This search sought the biaxial strain in the (001) plane giving Sr2ZrRuO6 (I4/m) a volume per atom of 13.48 Å³, within 0.03 Å³. All runs used r2SCAN with VASP. Runs were possible only at 0, +1.2, +2.4 and +3.6 %.

The search started at 0 %, which gave 13.04 Å³. The value so far was too low. Since stretching a crystal usually gives it more volume, the next run used +1.2 %, which gave 13.26 Å³. A straight line through the two latest runs gave about +2.4 % for the target, so the next run was at +2.4 %, the closest available. It gave 13.48 Å³. This met the target: at +2.4 % the result was 13.48 Å³, after three runs.